## Which of the crystals that contain manganese has the wanted density?

We look for a crystal among 11 crystals that contain manganese whose density is 6.811 g/cm³, within 0.200 g/cm³. The density is calculated with PBEsol, using VASP, for one candidate after the other. Before the search begins, the mean atomic mass is known for every candidate. The table lists these values.

```
candidate   structure  mean atomic mass (u)
MnAgGe         I4/mmm                  78.5
Ta2VMn3Sn2       Amm2                 101.9
MnFeCo           Cmmm                  56.6
SrCaMn2O6       Fm-3m                  33.4
MnGaNi       P6_3/mmc                  61.1
TiMnCo2       Heusler                  55.2
MnAlPd2        I4/mmm                  73.7
MnAl2FeSn2      P-4m2                  67.0
MnCoNi2          P2/m                  57.8
La2TiMnO6      P4/mmm                  47.7
ZrMnF6          Fm-3m                  32.5
```

Among crystals that contain manganese, earlier results suggest that the density is mostly higher when the mean atomic mass is higher. The search makes use of this trend. For MnFeCo, the first candidate, the calculated density is 8.677 g/cm³. Since the result is above the target, we look for a lower mean atomic mass. SrCaMn2O6, at 33.4 u, gives 5.223 g/cm³. From a linear estimate, a mean atomic mass of about 44.1 u should hit the target. Of the remaining crystals, La2TiMnO6 is closest at 47.7 u, and its result is 6.835 g/cm³. The search ends here, as this crystal matches what we were looking for.